The target is a lattice parameter b of 8.0894 Å for ZnGeAs2 (Ama2), within 0.0070 Å. The corresponding share of Ge replaced by Si is located by a sequence of SevenNet-l3i5 calculations in SevenNet. Calculations can be carried out only at 0, 25, 50, 75 and 100 %.

The first run, at 0 %, gives 8.1049 Å.
The search began at an extreme of the available settings. The value obtained there was too high, which leaves only settings on one side. Of these, 50 % is taken next and gives 8.0416 Å.
The target is enclosed by the runs at 0 % and 50 %. A run at 25 %, which lies between them, gives 8.0697 Å.
The search ends without a suitable setting. Although 8.0894 Å lies between the results for the adjacent settings 0 % and 25 %, both fall outside the tolerance. The nearer result is that for 0 %, 8.1049 Å, and a straight line between the two reaches the target at about 11 %.